**Selecting, from crystals with the fluorite structure, a crystal of given density of states near the Fermi level**

Calculations with PBE+SOC in FLEUR are used to find, among 8 crystals with the fluorite structure, a crystal with a density of states near the Fermi level of 0.73 states/eV per atom, within 0.04 states/eV per atom. The candidates are treated one at a time. Prior to these calculations, the crystal structures were relaxed with PBEsol. For all candidates, the mean atomic mass is known in advance and is given below.

```json
[
  {"candidate": "IrSn2", "mean atomic mass (u)": 143.21},
  {"candidate": "LaH2", "mean atomic mass (u)": 46.98},
  {"candidate": "PtSn2", "mean atomic mass (u)": 144.17},
  {"candidate": "CoSi2", "mean atomic mass (u)": 38.37},
  {"candidate": "RuSi2", "mean atomic mass (u)": 52.41},
  {"candidate": "NiW2", "mean atomic mass (u)": 142.12},
  {"candidate": "NiSi2", "mean atomic mass (u)": 38.29},
  {"candidate": "NiMo2", "mean atomic mass (u)": 83.53}
]
```

For crystals with the fluorite structure, previous results suggest that the mean atomic mass and the density of states near the Fermi level tend to rise together: those with a higher mean atomic mass mostly have a higher density of states near the Fermi level. This serves as a guide in the present search.

The search begins with NiSi2, for which the calculation gives 0.29 states/eV per atom. This value is too low, so a crystal with a higher mean atomic mass is considered next: NiMo2, whose mean atomic mass is 83.53 u. It gives 1.27 states/eV per atom. Linear estimation from the two latest results indicates a mean atomic mass of about 58.60 u. Of those remaining, RuSi2 (52.41 u) is the nearest, and it gives 0.73 states/eV per atom. The deviation from the target lies within the tolerance. This crystal is accordingly the one sought, found after three runs.